**Which of the oxygen interstitials has the wanted defect formation energy**

I looked for a crystal among 9 oxygen interstitials with a defect formation energy of 1.6 eV within 0.2 eV, calculating one candidate at a time with PBEsol in Quantum ESPRESSO 7.5.

For each candidate, the maximum shift of a host atom is known from previous calculations:

| candidate | crystal structure | defect | max. shift of a host atom (Å) |
|---|---|---|---|
| BaSe | rock salt | O interstitial, cell of 33 atoms | 0.29 |
| Zn3CdSeS3 | P3m1 | O interstitial, cell of 33 atoms | 0.66 |
| HfSi | Pnma | O interstitial, cell of 33 atoms | 0.15 |
| GaP | zinc blende | O interstitial, cell of 33 atoms | 0.47 |
| GaInN2 | P3m1 | O interstitial, cell of 37 atoms | 0.61 |
| Zr4Ru2N | Fd-3m | O interstitial, cell of 29 atoms | 0.05 |
| Ga2O3 | R-3c | O interstitial, cell of 41 atoms | 0.73 |
| InBAs2 | P3m1 | O interstitial, cell of 37 atoms | 0.22 |
| Ti3AlC | Pm-3m | O interstitial, cell of 41 atoms | 0.22 |

Earlier results for oxygen interstitials show that those with a larger maximum shift of a host atom mostly have a higher defect formation energy. I used this to choose the candidates. The O interstitial in Zr4Ru2N comes first. The calculation gives -4.7 eV. Below the target. The O interstitial in Zn3CdSeS3 has a larger maximum shift of a host atom, 0.66 Å, and gives -0.1 eV. Since the value is too low, the next choice is the O interstitial in Ga2O3, whose maximum shift of a host atom is larger at 0.73 Å. The result is 6.1 eV. After three runs, I have stopped the search with nothing found. The results and the search rule put the maximum shift of a host atom of the wanted crystal between 0.66 Å and 0.73 Å, with 1.6 eV as the aim, but no candidate left untried lies in that interval. The closest was the O interstitial in Zn3CdSeS3, with -0.1 eV.